At what biaxial strain in the (010) plane does Ge2SiN4 (P2_1/m) arrive at a band gap of 2.617 eV, give or take 0.020 eV? The search below answers this with PBE calculations in SIESTA 5.4.2. Runs are available at -2.4, -1.6, -0.8 and 0 % and at no other settings.

The search begins at 0 %, where the result is 2.504 eV.

The search began at the edge of the range, where the result turned out too low. That narrowed the options to settings on one side only, and the following run, with −1.6 %, gives 2.736 eV.

A straight line through the last two runs reaches the target at about −0.78 %. The nearest available setting is −0.8 %, which gives 2.631 eV.

The result of 2.631 eV at −0.8 % lies within the tolerance, so the search stops here.